### Screening point defects in crystals that contain hafnium for a given change in volume per atom

Which of 13 point defects in crystals that contain hafnium has a change in volume per atom of 1.75 %, within 0.20 %? I calculate the change in volume per atom one candidate at a time with PBE+D3(BJ) in GPAW.

For each candidate, the distance to the site's neighbours is already known from earlier calculations:

```
candidate   crystal structure                                                              defect  mean distance to neighbours (Å)
HfTiS4                  P-3m1                                          Bi-doped, cell of 24 atoms                           2.9611
Hf2TeSeS2                  Pm                                          Nb-doped, cell of 24 atoms                           2.5256
Zr2HfSeS5                P3m1                                          Br-doped, cell of 36 atoms                           2.7775
HfSeS                   P-3m1                                          Sb-doped, cell of 24 atoms                           2.7223
HfWS4                   P-6m2                                                               25% P                           2.7150
Hf4Te3Se5                  Cm                                                               10% P                           2.5446
ZrHf3Se8                 P2/m                                          Bi-doped, cell of 24 atoms                           2.8820
ZrHf2Se3S3               P3m1                                          Sb-doped, cell of 36 atoms                           2.9413
HfTiGe2O8                Pmm2                                                            6.25% Cl                           2.4965
ZrHfTiSe6                P3m1                                          Lu-doped, cell of 36 atoms                           2.7253
HfS2                CdI2 type  Br-doped, −3% biaxial strain in the (0001) plane, cell of 27 atoms                           2.7449
HfSe2               CdI2 type                                                             12.5% P                           2.5536
HfWTe2S2                P-6m2                                          Bi-doped, cell of 24 atoms                           3.2999
```

Earlier results for point defects in crystals that contain hafnium show that those with a larger distance to the site's neighbours mostly have a larger change in volume per atom. I use this to guide the choice.

I start with HfSe2 with 12.5% P, which gives -3.47 %. Since the value falls short, I move to a larger distance to the site's neighbours and choose Bi-doped HfTiS4 (2.9611 Å). The result is 2.84 %. A linear estimate places the target at about 2.8907 Å in distance to the site's neighbours. Among the remaining crystals, Bi-doped ZrHf3Se8 (2.8820 Å) is nearest. Its result is 1.82 %. This is the crystal I was looking for, so the search ends here.